We search 9 crystals of space group P-6m2 that contain carbon for a Fermi velocity of 6.8 ×10⁵ m/s, within 0.1 ×10⁵ m/s, calculating one candidate after another with SCAN in VASP 6.6.1. We used structures already relaxed with PBE and did not relax them again. This table gives the known mean atomic mass for every candidate.

```
candidate  mean atomic mass (u)
HfTaC2                    95.87
NbCrC2                    42.23
TaVC2                     63.98
TaWC2                     97.20
NbVC2                     41.97
TiTaC2                    63.21
HfWC2                     96.59
HfNbC2                    73.85
TiWC2                     63.93
```

For crystals of space group P-6m2 that contain carbon, earlier results point to a pattern: when the mean atomic mass is higher, the Fermi velocity is mostly higher as well. We choose candidates with that in mind.

First up is NbVC2, which gives 3.4 ×10⁵ m/s. Too low. We move to a higher mean atomic mass and take HfTaC2, with 95.87 u, which gives 6.5 ×10⁵ m/s. The result falls short, so we pick TaWC2, whose mean atomic mass is higher at 97.20 u. We get 6.8 ×10⁵ m/s. The search stops with this crystal, since it is the one we were looking for.